Let's find, for SrZrHfSnO6 (R3m), the biaxial strain in the (0001) plane at which the volume per atom is 14.496 Å³, allowing 0.010 Å³ either way. The calculations are done with PBE in VASP 6.6.1. The runs available to us cover -1.5, -1, -0.5 and 0 %, and nothing in between.

Our first run is at 0 %, and it returns 14.660 Å³.
So far the result is too high. We know that stretching a crystal usually gives it more volume. That points us to -0.5 %, which comes out at 14.578 Å³.
A linear estimate from the last two runs points to about -1.00 %. Taking the nearest available setting, -1 %, we get 14.496 Å³.
Close enough to 14.496 Å³, and the search ends after three runs.

Below is every run from the steps above, kept in the order they happened.

```
strain (%)  volume per atom (Å³)
0                         14.660
-0.5                      14.578
-1                        14.496
```